## Search over biaxial strain in the (001) plane for a chosen volume per atom of Mg3Zn3Se5S (Cm)

The task is to find the biaxial strain in the (001) plane at which the volume per atom of Mg3Zn3Se5S (Cm) reaches 24.52 Å³, within 0.04 Å³. Calculations with r2SCAN in VASP answer this. Calculations are available only at 0, +0.75, +1.5 and +2.25 %.

Run 1 is at 0 % and gives 23.83 Å³. A result that is too low calls for a change of setting. The change is chosen because stretching a crystal usually gives it more volume. +1.5 % is taken next. It yields 24.30 Å³. A linear estimate gives about +2.20 %. The run is made at +2.25 %, as close as the settings allow. The result is 24.54 Å³. This value is close enough to the target. The search is complete.